## Tuning the minimum direct gap of GaIn3P4 (P-43m) by strain along [110] under uniaxial stress

Which strain along [110] under uniaxial stress gives GaIn3P4 (P-43m) a minimum direct gap of 1.15 eV, within 0.01 eV? Runs with r2SCAN+D3(BJ) in VASP 6.6.1 settle it. Geometries come from an earlier relaxation with PBEsol. Runs can be done only at -3.6, -2.4, -1.2 and 0 %.

The first run, at 0 %, gives 1.30 eV.

The first run used an end setting of the range and its result was too high, so only settings on one side remain. The next is -1.2 %, which gives 1.27 eV.

Right direction, too small a step. The next run is further on, at -2.4 %, and gives 1.22 eV.

A straight line through the last two runs reaches the target near -4.1 %. The nearest available setting is -3.6 %, which gives 1.15 eV.

The result is close enough to 1.15 eV, and the search ends here.